# CsRb3I2Br2 (I4/mmm): share of Rb replaced by K required for a target lattice parameter c

Aim: find the share of Rb replaced by K at which CsRb3I2Br2 (I4/mmm) has a lattice parameter c of 14.435 Å, within 0.030 Å. Calculations with PBE in GPAW. Runs can be set up at 0, 33.3, 66.7 and 100 %. Intermediate settings are not possible.

First run at 0 %: 14.657 Å. The starting setting was the end of the available range, and its value was too high. The search can move in one direction only. Next: 66.7 %, giving 14.290 Å. A straight line through the last two runs reaches the target at about 40 %. Nearest available setting 33.3 %: 14.438 Å. The target was 14.435 Å, and this result is within tolerance. Done.